# Finding the biaxial strain in the (100) plane that gives Ga (Cmce) a chosen volume per atom

In this part I wanted to find out at which biaxial strain in the (100) plane the volume per atom of Ga (Cmce) reaches 20.13 Å³, within 0.04 Å³. To answer this I ran calculations with PBE+rVV10L in VASP. I could only run the calculations at 0, +1.2, +2.4 and +3.6 %.

At 0 %, where I began, the value came out as 19.85 Å³.

Because stretching a crystal usually gives it more volume, and my value was too low, I tried +2.4 % next and obtained 20.25 Å³.

I drew a straight line through my last two results, which crosses the target near +1.7 %. The nearest setting available was +1.2 %, giving 20.04 Å³.

Neither +1.2 % nor +2.4 % gives a result within the tolerance of the target, although the target of 20.13 Å³ lies between their results and the two settings are neighbours. The best I could get was 20.04 Å³ with +1.2 %. A straight line between the two results reaches the target at roughly +1.7 %.